I looked for the share of Ge replaced by C that brings the volume per atom of Ge (diamond) to 11.767 Å³, within 0.900 Å³, using PET-OMAD-S in UPET. Only 0, 37.5, 50, 87.5 and 100 % are available as settings for the runs, so intermediate values can't be checked directly.

I started at 37.5 % and got 14.320 Å³. The value is above the target, but a single run doesn't show the direction. A second run at 87.5 % gives 7.069 Å³. A straight-line fit to the last two runs points to about 55 %. The nearest setting is 50 %, with a result of 11.886 Å³. Good enough, as it's inside the tolerance, and the search ends there.

Here are all the runs described above, in the order I ran them:

```
share replaced (%),volume per atom (Å³)
37.5,14.320
87.5,7.069
50,11.886
```